This search goes through 14 crystals that contain tellurium, calculating one band gap at a time with WC in FLEUR, until one comes within 0.1 eV of 2.0 eV. The crystal structures were relaxed beforehand with PBEsol, a different method from the one used for these calculations. Before the search begins, the mean atomic mass is known for every candidate. The table lists these values.

```
candidate,structure,mean atomic mass (u)
GeTe,rock salt,100.1
Sr4TeS3,Pm-3m,71.8
NbCu3Te3Se,R3m,93.2
CdSn2Pb3Te3Se3,Amm2,132.6
CaMg2Te3,P-3m1,78.6
Cd3Te2Se,P-3m1,111.9
TaCu3Te4,P-43m,110.2
Sc4Te3Se3,C2,80.0
RbSmTe2,R-3m,122.8
Na2Te,antifluorite,57.9
Pb4TeSe3,C2/m,149.2
MgBeCd2Te4,P3m1,96.1
InGeBiTe4,I-4m2,129.5
CaCu2SiTe4,I-42m,88.2
```

In earlier results for crystals that contain tellurium, the mean atomic mass and the band gap mostly move in opposite directions, so a higher mean atomic mass points to a smaller band gap. This guides the choice. We begin with CaCu2SiTe4. Its band gap comes out as 0.8 eV. That is too low. Moving to a lower mean atomic mass, we take Na2Te, whose mean atomic mass is 57.9 u. Its result is 2.0 eV. This result meets the tolerance, so this crystal is the one we wanted.